The aim is to find the share of S replaced by Se at which ZrS2 (CdI2 type) has a lattice parameter a of 6.2893 Å, within 0.0090 Å. Each run is a PBE+D3(BJ) calculation in the unnamed code. A run can be set up at 0, 25, 50, 75 and 100 %, but not at any other setting.

The search starts at 25 %. The result is 6.3351 Å. This is above the target, and one run cannot tell which way to move. A second run at 75 % gives 6.4215 Å. This went the wrong way. The search turns to the other side, at 0 %, which gives 6.2941 Å. That lies within the tolerance around the target of 6.2893 Å. The search stops here.